### Crystals of two elements: search for a prescribed band gap

Among 15 crystals of two elements, which one has a band gap of 2.570 eV, to within 0.200 eV? Candidates are calculated one after the other with PBEsol in GPAW 26.7.0. All calculations were performed on structures that had been relaxed beforehand with r2SCAN.

For all candidates, the mean atomic mass is available in advance. The values are as follows.

```
candidate,structure,mean atomic mass (u)
GeSn3,I-42d,107
RhRu,R-3m,102
SiO2,P4_12_12,20
SiSn,Imm2,73
ZrO2,Pbca,41
AgCl,rock salt,72
CuIr3,Cu3Au type,160
NbO2,Pbca,42
BeS,zinc blende,21
GeO2,rutile,35
Si7C,P3m1,26
Si7Sn,P3m1,39
MgC2,rutile,16
ZnSe,P6_3mc,72
BP,wurtzite,21
```

In earlier results for crystals of two elements, those with a higher mean atomic mass have mostly shown a smaller band gap. The search makes use of this relation when selecting candidates. The first candidate is Si7Sn, whose band gap comes out as 0.000 eV. The value lies below the target. The search therefore moves to MgC2, whose mean atomic mass of 16 u is lower, and obtains 2.642 eV. With this result the search is complete after two runs. The crystal matches 2.570 eV within the tolerance.